# Ca3SiSe (Imma): finding the biaxial strain in the (001) plane that gives the wanted volume per atom

Our target is a volume per atom of 30.909 Å³ for Ca3SiSe (Imma), within 0.050 Å³. We vary the biaxial strain in the (001) plane and calculate each setting with r2SCAN in the unnamed code. At present the workflow accepts just the settings -3, -2, -1 and 0 %.

We begin with a run at -1 %, which gives 30.587 Å³. The current value is too low, and stretching a crystal usually gives it more volume. The next run therefore uses 0 % and returns 30.925 Å³. This is within the tolerance, so the search ends. If we interpolate between the runs, exactly 30.909 Å³ falls at about -0.05 %.